At which biaxial strain in the (100) plane does the Fermi velocity of Hf2CN (P4/mmm) come to 8.837 ×10⁵ m/s, within 0.020 ×10⁵ m/s? This is determined with PBE in CP2K 2026.2. Calculations are available for 0, +1, +2 and +3 % only.

The search is started at +3 %, which gives 8.698 ×10⁵ m/s.

A value that is too low was obtained in the first run, which used the extreme setting. Only one side is therefore left, and +2 % is run next, giving 8.839 ×10⁵ m/s. With this, the tolerance is satisfied. In total, two runs were made.